Our target is a net spin moment per atom of 0.508 μB, with a tolerance of 0.040 μB, somewhere among 9 films with (100) faces. We calculate the candidates one by one with optB88-vdW in SIESTA. All structures were first relaxed with PBEsol and then used as they were.

For each candidate, the density of states near the Fermi level is already available from earlier calculations. The values are as follows.

| candidate | crystal structure | film | DOS within 0.2 eV of the Fermi level (states/eV per atom) |
|---|---|---|---|
| LaYFe2Si2(100) | – | 8 Å, Y at the surface | 0.797 |
| Ti2V2CN(100) | C2/m | 6.8 Å | 0.868 |
| CoNiCu(100) | Imm2 | 4.9 Å | 1.349 |
| CoRuSi2(100) | P2_1 | 9.1 Å | 0.484 |
| ZrFe2Si2(100) | I4/mmm | 3.8 Å | 0.871 |
| TiCrO4(100) | Cmmm | 12.7 Å | 0.361 |
| CoPdGe(100) | P4/nmm | 8.9 Å | 0.993 |
| CoPd(100) | Pmmn | 7.9 Å | 1.102 |
| Co4NiPt2(100) | C2/m | 4.2 Å | 1.346 |

Among films with (100) faces, a higher density of states near the Fermi level has mostly gone with a larger net spin moment per atom in earlier results, and the search uses this to choose the next candidate.

The search begins with CoRuSi2(100), whose net spin moment per atom is 0.000 μB. Since the value is too low, we pick ZrFe2Si2(100), whose density of states near the Fermi level is higher at 0.871 states/eV per atom. The calculation gives 0.497 μB. Its result is within the tolerance, so the search stops here with this crystal as the answer.